This search looks for the strain along [001] under uniaxial stress that brings the uniaxial stress of VSnS4 (P2/m) to 2.0 GPa, with a tolerance of 0.2 GPa, using LDA calculations run in CP2K 2026.2. The available settings for this search are -1.6, -0.8, +0.8 and +1.6 %, so the answer has to be taken from these alone.

The first run, at -1.6 %, gives -2.2 GPa. With the value too low, the choice of the next setting follows from the fact that more stretching needs more tensile stress. Accordingly, +0.8 % is tried next, and it yields 1.1 GPa. A straight line through the last two runs reaches the target at about +1.45 %. The nearest available setting is +1.6 %, which gives 2.1 GPa. The result is close enough to the target of 2.0 GPa, and the search stops after three runs.